At what pressure does the lattice parameter a of NaN3 (R-3m) reach 3.2103 Å, within 0.0200 Å? To be settled by r2SCAN calculations in VASP. Possible settings for the runs: 0, 2.5, 5, 7.5 and 10 GPa only.

Began at 0 GPa and got 3.5872 Å. 2.5 GPa next, because the value is too high and pressure usually shortens the lattice parameters. Result: 3.4525 Å.

A straight line through the last two runs reaches the target at about 7.0 GPa. Nearest available setting is 7.5 GPa, which gives 3.2865 Å. From a linear estimate the target lies at about 9.8 GPa. The run at 10 GPa, as near as is available, gives 3.2215 Å. This is close enough to 3.2103 Å, so the search ends here, after four runs.

Summary of the runs above, earliest first.

```
pressure (GPa)   a (Å)
0               3.5872
2.5             3.4525
7.5             3.2865
10              3.2215
```